## Screening of crystals of space group C2/m that contain tellurium for a target density of states near the Fermi level

Among 11 crystals of space group C2/m that contain tellurium, a crystal with a density of states near the Fermi level of 0.53 states/eV per atom within 0.02 states/eV per atom is sought. The density of states near the Fermi level is calculated for one candidate at a time, with LDA in SIESTA.

The table below lists the known mean atomic mass of each candidate.

| candidate | mean atomic mass (u) |
|---|---|
| TaPt2Te2Se4 | 126.91 |
| VPt2Te6 | 134.08 |
| NbPt2Te2Se4 | 117.13 |
| PdPtTe2 | 139.18 |
| TaTe2 | 145.38 |
| Te | 127.60 |
| TaPt2Te6 | 148.52 |
| V3Te4 | 94.75 |
| BiSbTe3 | 142.71 |
| VPt2Te2Se4 | 112.47 |
| GaSbTe2Se | 105.13 |

The choice is guided by earlier results for crystals of space group C2/m that contain tellurium, in which a higher mean atomic mass mostly came with a lower density of states near the Fermi level.

1. Calculation of the first candidate, TaPt2Te6, yields 0.50 states/eV per atom.
2. As the last value lies below the target, TaTe2, with a lower mean atomic mass of 145.38 u, follows. It yields 0.36 states/eV per atom.
3. The value obtained for TaTe2 moved in the wrong direction, so the mean atomic mass alone does not decide the outcome. Further candidates are calculated. A lower mean atomic mass is sought because the last value is too low. The candidate Te (127.60 u) is taken and gives 0.54 states/eV per atom.

This is the crystal that was looked for. The search is concluded after three runs.